One candidate at a time, rVV10 calculations in VASP give the mean nearest-neighbour distance of 11 crystals that contain aluminium, until one reaches 2.58 Å within 0.03 Å.

Already known for every candidate is the mean atomic mass, listed here:

| candidate | mean atomic mass (u) |
|---|---|
| Al2B2P3N (P-6m2) | 22.81 |
| AlGaIn2S4 (I-42m) | 56.82 |
| AlAs2P (P-3m1) | 51.95 |
| ScAl3N4 (P-43m) | 22.74 |
| Al2Cu (P2_1/m) | 39.17 |
| AlIn6As2P5 (R3m) | 72.90 |
| MnAlCl2O2 (Pmm2) | 30.80 |
| AlBP2 (P-6m2) | 24.93 |
| Al4Ni3Ru (P4/mmm) | 48.13 |
| Al3Cu2 (P-3m1) | 41.61 |
| Al2Cu (Immm) | 39.17 |

In crystals that contain aluminium, the mean nearest-neighbour distance is mostly larger when the mean atomic mass is higher, as earlier results show. The search uses this trend to pick candidates.

For ScAl3N4, the first candidate, the result is 1.95 Å. To raise the result, the search moves to a higher mean atomic mass, choosing AlGaIn2S4 (56.82 u). Its result is 2.50 Å. The result is too low, so the next candidate has a higher mean atomic mass: AlIn6As2P5, with 72.90 u. It gives 2.57 Å. This crystal meets the target of 2.58 Å, found after three runs.